The aim was a change in volume per atom of -3.838 % for NiB (Cmcm), within 0.100 %, by varying the pressure. Calculations used PBEsol in VASP 6.6.1. Only 3, 6, 9 and 12 GPa are available as settings for the runs.

The run at 6 GPa gives -2.023 %. The value exceeds the target. A second run at 12 GPa gives -3.850 %. This meets the target within the tolerance. The search required two runs.